**Among films that contain antimony, a crystal with the wanted electron affinity**

Which of 14 films that contain antimony has an electron affinity of 4.071 eV, within 0.080 eV? The electron affinity is calculated with r2SCAN in VASP 6.6.1, one candidate at a time. The calculations start from structures that had been relaxed beforehand with PBEsol. For each candidate, the band gap is already known from earlier calculations and is given below.

| candidate | crystal structure | film | band gap (eV) |
|---|---|---|---|
| Ga2SbAs(11-20) | R3m | 6.3 Å | 0.162 |
| AlInSbAs(11-20) | R3m | 8.7 Å | 1.196 |
| Sn2Sb2Te4Se(010) | Cm | 12.2 Å | 0.389 |
| In3SbAsP(010) | Imm2 | 8.7 Å | 0.985 |
| Na3Sb(0001) | P6_3/mmc | 9.5 Å | 1.070 |
| CaZn2SbAs(11-20) | P3m1 | 4.3 Å | 1.792 |
| Al2GaSb3(010) | Imm2 | 13.0 Å | 0.809 |
| Ga4InSbAs4(11-20) | R3m | 4.1 Å | 1.676 |
| AlSb(110) | zinc blende | 10.9 Å | 0.715 |
| GaInSbAs(11-20) | P3m1 | 6.4 Å | 0.551 |
| In2BSb3(100) | Imm2 | 8.4 Å | 0.361 |
| Rh4SbAs3Te4(001) | – | 12 Å, Sb at the surface | 0.306 |
| InAlSb2(11-20) | R3m | 6.7 Å | 0.232 |
| LiMgSb(110) | half-Heusler | 6.7 Å | 0.529 |

Since earlier results for films that contain antimony show that those with a larger band gap mostly have a smaller electron affinity, the band gap of each candidate offered a guide to where its electron affinity would lie.

For the first candidate, InAlSb2(11-20), the calculated electron affinity is 4.716 eV. This is too high, so a crystal with a larger band gap is next: GaInSbAs(11-20), whose band gap is 0.551 eV. It gives 4.543 eV. The result is too high. Turning to a larger band gap, the next candidate is Al2GaSb3(010) (0.809 eV), which gives 4.114 eV. This crystal is the one that was looked for, and the search ends after three runs.